### Tuning the strain normal to the plane of CeFeSi (P4/nmm) by biaxial strain in the (001) plane

At which biaxial strain in the (001) plane does the strain normal to the plane of CeFeSi (P4/nmm) reach -3.179 %, within 0.400 %? This is answered here by calculations with CHGNet 0.3.0 in the chgnet package. For reference, the available settings are -3, -1.5, +1.5 and +3 %, and no others.

A first run is made at +1.5 %. The result is -1.646 %. It is known that a crystal that is stretched in a plane usually gets thinner across it. With the current value too high, the next setting to try is +3 %, which yields -3.282 %. This lies within the tolerance, so the search ends after two runs. For reference, interpolating the results gives about +2.91 % as the setting for exactly -3.179 %.